**The bulk modulus of crystals that contain scandium and a search for a set value**

There are 16 crystals that contain scandium to choose from. We want one with a bulk modulus of 64.6 GPa, give or take 6.0 GPa. We calculate one candidate at a time with PBEsol in CP2K 2026.2. Below is the formation energy of each candidate. These numbers are from earlier calculations.

```
candidate     structure  formation energy (eV/atom)
ScAlN2           P4/mmm                      -1.626
Sc3AlO6              R3                      -3.458
ScAlAs2          P4/mmm                      -0.746
ScInO3             P3m1                      -2.498
CuScO2             R-3m                      -2.418
ScAlSb2          P4/mmm                      -0.396
ScAg          CsCl type                      -0.303
ScInN2             R-3m                      -0.973
ScTlSe2            R-3m                      -1.256
Sc2AlGaS5O           Cm                      -1.626
ScAlP2           P4/mmm                      -0.896
ScGaAsP             R3m                      -0.577
Sc2Ti2O7          Fd-3m                      -3.294
LaScAl4           F-43m                      -0.441
ScAgO2             R-3m                      -2.342
ScAl2       cubic Laves                      -0.499
```

The choice was guided by earlier results for crystals that contain scandium. In that group, those with a higher formation energy mostly have a lower bulk modulus.

We start with CuScO2. The result is 147.1 GPa. This is too high. So we pick a crystal with a higher formation energy: ScAlP2, with -0.896 eV/atom. It gives 99.5 GPa. The value is too high, so the next crystal needs a higher formation energy. We try ScAlSb2 (-0.396 eV/atom) and get 65.5 GPa. This result is within the tolerance, so the search is over. This is the crystal we wanted.